We want to find the share of Sn replaced by Ge at which Sn3Se4S2 (single layer) has an electron affinity of 5.49 eV, with a tolerance of 0.02 eV. To do this, we run PBEsol calculations in VASP at several settings. The calculations can only be run at the following settings: 0, 33.3, 50 and 83.3 %.

A first run at 33.3 % returns 5.44 eV. The value is too low so far. Since one result says nothing about the direction, we try a second setting, 50 %, and obtain 5.50 eV. That is close enough to the target of 5.49 eV, and no further runs were needed. In total the search took two runs.